Calculations with mBJ in VASP are used to find, among 11 crystals that contain phosphorus, a crystal whose minimum direct gap equals 2.2 eV to within 0.1 eV. Only one candidate is calculated at a time. The crystal structures were relaxed beforehand with PBE.

For all candidates, the mean atomic mass is available beforehand. The values are listed below.

| candidate | mean atomic mass (u) |
|---|---|
| Ga6SbAs4P (R3) | 72.6 |
| Al2GaIn2P5 (Cm) | 50.8 |
| AlGa2P3 (P3m1) | 43.2 |
| Sr2CdP2 (Ibam) | 69.9 |
| Al6P5N (C222) | 27.6 |
| Ga3PN2 (Imm2) | 44.7 |
| LiZnP (half-Heusler) | 34.4 |
| Al2Ga3As3P2 (Imm2) | 55.0 |
| AlIn5P6 (Pm) | 65.6 |
| Al4As3P (Amm2) | 45.5 |
| Ga2AsP (P-4m2) | 61.3 |

In earlier results for crystals that contain phosphorus, the mean atomic mass and the minimum direct gap mostly change in opposite directions. This relation, limited to crystals that contain phosphorus, served as a guide in the search.

Starting with Sr2CdP2, a value of 1.7 eV is obtained.

A crystal with a lower mean atomic mass is required because the result lies below the target. Ga2AsP, with a mean atomic mass of 61.3 u, is calculated next and gives 1.9 eV.

The straight line through the latest two results reaches the target near a mean atomic mass of 48.4 u. Al2GaIn2P5, whose mean atomic mass of 50.8 u is the closest of the remaining candidates, is calculated next and gives 2.4 eV.

Based on a straight line through the last two values, the target lies at a mean atomic mass of approximately 55.0 u. The closest candidate not yet calculated is Al2Ga3As3P2, at 55.0 u, and its result is 2.2 eV.

As this value lies within the tolerance of the target, the search among the crystals was concluded with this candidate.